# Search over biaxial strain in the (111) plane for a set volume per atom of PbS (rock salt)

The question is which biaxial strain in the (111) plane brings the volume per atom of PbS (rock salt) to 27.48 Å³, within 0.05 Å³. Calculations with PET-MAD-S 1.6 in UPET answer it. The set of possible settings is limited to -1.5, 0, +1.5 and +3 %.

Starting at 0 % yields 26.79 Å³.

So far the result is too low. Since stretching a crystal usually gives it more volume, the next setting is +3 %. It gave 27.47 Å³. This is within the tolerance. The search ends.